Using PET-MAD-S 1.6 in UPET, we calculate the density of 15 crystals that contain aluminium one at a time until one lies within 0.09 g/cm³ of 5.27 g/cm³. The following table gives the known mean atomic mass for each candidate.

```json
[
  {"candidate": "AlGaW6", "structure": "Pm-3", "mean atomic mass (u)": 150.0},
  {"candidate": "AlGaAg2S4", "structure": "I-4", "mean atomic mass (u)": 55.1},
  {"candidate": "AlAgTe2", "structure": "I-42d", "mean atomic mass (u)": 97.5},
  {"candidate": "AlInS3", "structure": "R32", "mean atomic mass (u)": 47.6},
  {"candidate": "Al2SbAs", "structure": "R3m", "mean atomic mass (u)": 62.7},
  {"candidate": "Mg3AlBS6", "structure": "Pmn2_1", "mean atomic mass (u)": 27.6},
  {"candidate": "Li2AlIn", "structure": "Heusler", "mean atomic mass (u)": 38.9},
  {"candidate": "Al2InP2N", "structure": "P3m1", "mean atomic mass (u)": 40.8},
  {"candidate": "TiAlN2", "structure": "R3m", "mean atomic mass (u)": 25.7},
  {"candidate": "AlCu", "structure": "C2/m", "mean atomic mass (u)": 45.3},
  {"candidate": "Sc3AlGaN5", "structure": "Cm", "mean atomic mass (u)": 30.2},
  {"candidate": "AlSb", "structure": "Pa-3", "mean atomic mass (u)": 74.4},
  {"candidate": "AlGaInAs3", "structure": "Imm2", "mean atomic mass (u)": 72.7},
  {"candidate": "AlIn2As2P", "structure": "Imm2", "mean atomic mass (u)": 72.9},
  {"candidate": "Sc3AlIn2N6", "structure": "C2/m", "mean atomic mass (u)": 39.6}
]
```

Earlier results for crystals that contain aluminium show that those with a higher mean atomic mass mostly have a higher density. This guides the choice of the next candidate.

For TiAlN2, the first candidate, the calculation gives 3.79 g/cm³. The value is too low. Al2InP2N, with a higher mean atomic mass of 40.8 u, comes next and gives 3.64 g/cm³. Al2InP2N does not follow the rule of thumb: its result lies further from the target. Other factors besides the mean atomic mass matter, so we continue. Since the value is below the target, the next choice is AlGaAg2S4, whose mean atomic mass is higher at 55.1 u. The result is 4.27 g/cm³. Drawing a straight line through the last two results gives a mean atomic mass of about 77.8 u for the target. Next, then, is AlSb (74.4 u), with 4.58 g/cm³. This is too low, so the next candidate has a higher mean atomic mass: AlAgTe2, with 97.5 u. It gives 5.28 g/cm³. This crystal is the one that was looked for, and the search ends.